Identification of a crystal with a given effective electron mass from among crystals of space group I-4m2

Using LDA in GPAW, the effective electron mass is calculated for one candidate after another, in order to find which of 12 crystals of space group I-4m2 reaches 0.38 mₑ within 0.02 mₑ. The structures entering these calculations were taken from an earlier relaxation with PBEsol. The values of minimum direct gap from earlier calculations are collected in the following table.

| candidate | minimum direct gap (eV) |
|---|---|
| KLiHgTe2 | 0.434 |
| BaCaCu4O4 | 1.688 |
| Cd3Te2S | 0.362 |
| ZrSi2GeO8 | 1.263 |
| KLiCdTe2 | 1.199 |
| KLiMgTe2 | 2.098 |
| Al2InAs2P | 1.097 |
| BaCu4PbO4 | 1.587 |
| MgScSe2I | 1.540 |
| Zn3Te2S | 0.918 |
| AlIn2P3 | 1.157 |
| Mg3Te2S | 1.942 |

The choice is guided by earlier results for crystals of space group I-4m2: where the minimum direct gap is larger, the effective electron mass is mostly larger as well.

Starting with KLiCdTe2, the calculated effective electron mass is 0.14 mₑ. The result lies below the target. The next choice is therefore BaCaCu4O4, whose minimum direct gap of 1.688 eV is larger. Its result is 0.37 mₑ. This lies within the tolerance, and the crystal is accordingly the one sought.